The search covers 12 crystals that contain oxygen, with the goal of a maximum zone-centre phonon frequency without LO shift of 689.17 cm⁻¹ to within 20.00 cm⁻¹. Candidates are calculated one by one with r2SCAN as implemented in the unnamed code. The table lists each candidate together with its mean atomic mass, which is already known.

```
candidate         mean atomic mass (u)
TiGeP2O (Cc)                        40
ZnO (R3m)                           41
BaCaSO (Cmcm)                       56
AlGaO3 (R-3c)                       29
TlBiO3 (Pbcm)                       92
HfZnO3 (R-3)                        58
NbAl2SbO8 (Cm)                      33
LuAlO3 (R32)                        50
Li2PNO2 (Cmc2_1)                    15
VGa3O7 (R3m)                        34
Hf3SnO8 (P-43m)                     65
HfSiGe2O8 (Pmmm)                    40
```

Among crystals that contain oxygen, a higher mean atomic mass has mostly gone with a lower maximum zone-centre phonon frequency without LO shift in earlier results, and the search makes use of this. The calculation for NbAl2SbO8, the first candidate, gives 945.36 cm⁻¹. This is too high, so the next candidate should have a higher mean atomic mass: Hf3SnO8, with 65 u. It gives 735.18 cm⁻¹. Since the result is above the target, a crystal with a higher mean atomic mass is chosen next. This is TlBiO3, whose mean atomic mass is 92 u, and its result is 701.67 cm⁻¹. That result is within the tolerance, so this is the crystal that was sought.